**Finding the biaxial strain in the (001) plane that gives Al4Sb3As (I-42m) the wanted minimum direct gap**

We want the biaxial strain in the (001) plane at which Al4Sb3As (I-42m) has a minimum direct gap of 1.32 eV, to within 0.01 eV. To find it we run SCAN in VASP at several settings. The setup allows runs at -2.4, -1.2, 0, +1.2 and +2.4 % and at nothing in between.

At 0 % the result is 1.30 eV. We are below the target and do not yet know which way to move. So the next run is at -1.2 %, which gives 1.32 eV. This is close enough to the target of 1.32 eV, and the search stops after two runs.